# Selecting a crystal by maximum atomic spin moment among crystals of space group C2/m

Target: a maximum atomic spin moment of 2.570 μB within 0.100 μB. Candidates: 10 crystals of space group C2/m. Calculations: PBEsol, VASP, one at a time. The crystal structures were relaxed beforehand with PBE.

For each candidate, the density of states near the Fermi level is already available from earlier calculations:

```
candidate  DOS within 0.2 eV of the Fermi level (states/eV per atom)
Cr3S4                                                           0.40
Cr3Te4                                                          0.35
Co3Pd                                                           1.06
Nb4VN5                                                          0.51
Fe3Ni4                                                          0.98
Fe7Ni                                                           0.88
CoRu                                                            1.30
Na2CrFeF6                                                       0.69
FeNi6Os                                                         1.16
Cr3Se4                                                          0.34
```

Among crystals of space group C2/m, a higher density of states near the Fermi level has mostly gone with a smaller maximum atomic spin moment in earlier results. The choice of candidate follows this trend.

Run 1, Na2CrFeF6: 3.543 μB.

The result exceeds the target. Next: Fe3Ni4, whose density of states near the Fermi level is higher (0.98 states/eV per atom). Result: 2.646 μB.

This crystal is the one sought, and the search ends.